## A beginner's guide to choosing among crystals that contain tin by volume per atom

Using PBE+U in VASP, we calculate the volume per atom of one candidate at a time, looking among 11 crystals that contain tin for one that gives 14.89 Å³ within 0.50 Å³. The table below gives the mean atomic mass of each candidate, which we know beforehand.

```
candidate,structure,mean atomic mass (u)
Rb2Mn3SnF12,R-3m,37.91
Eu4CoSn12,Im-3m,123.02
Gd3Ge4Sn,P-62c,110.12
NaFeSn2F11,C2/m,35.02
BaEuSnS4,P2_1/c,76.61
FeSn3O2F10,C2/m,39.62
Cr3SnO7,P2_1/m,35.15
Co6SnO8,I4/mmm,40.02
Eu2SnO4,P4_2/ncm,69.52
EuFe6Sn6,Cmcm,92.25
Rb2MnSn2O6,C222_1,50.84
```

For crystals that contain tin, earlier results suggest that a higher mean atomic mass usually goes with a larger volume per atom. This helps us decide which candidate to try.

To begin, we take Rb2Mn3SnF12, which gives 18.70 Å³.

The result is above the target. Following the rule of thumb, we move to a lower mean atomic mass and choose NaFeSn2F11 (35.02 u), which gives 14.63 Å³.

We are now close enough to the target of 14.89 Å³, and this crystal is the one we wanted.